**Locating a desired minimum direct gap among crystals of space group P3m1 that contain phosphorus**

This section looks among 12 crystals of space group P3m1 that contain phosphorus for one whose minimum direct gap lies within 0.1 eV of 0.7 eV. Each candidate was calculated in turn with PBEsol+D3(BJ) in GPAW 26.7.0. The table below lists the volume per atom of each candidate, taken from earlier calculations.

```
candidate	volume per atom (Å³)
Al2InP3	21.5
B3SbAsP	13.9
B3AsP2	12.0
Ga3AsP2	20.9
GaBSbP	18.6
Ga2InP3	21.6
Al3AsP2	20.8
Al2GaP3	20.1
AlIn2AsP2	23.8
GaInP2	22.3
Al2GaAsP2	20.8
In3AsP2	25.4
```

Earlier results show a tendency among crystals of space group P3m1 that contain phosphorus: a larger volume per atom mostly goes with a smaller minimum direct gap. This served as a guide for the choice.

I began with GaBSbP, which gave 0.9 eV. This is too high, so I turned to a crystal with a larger volume per atom: Al2GaP3, whose volume per atom is 20.1 Å³. It gave 2.2 eV. With Al2GaP3, the value moved away from the target instead of toward it, so the volume per atom cannot be the only factor. To bring the value down, I chose In3AsP2, whose volume per atom is larger at 25.4 Å³. Its result was 0.3 eV. A straight line through the last two results put the target at a volume per atom of about 24.3 Å³. Of the remaining candidates, AlIn2AsP2 came nearest (23.8 Å³) and gave 0.8 eV. That places the crystal within the tolerance, and the search among the candidates ended there.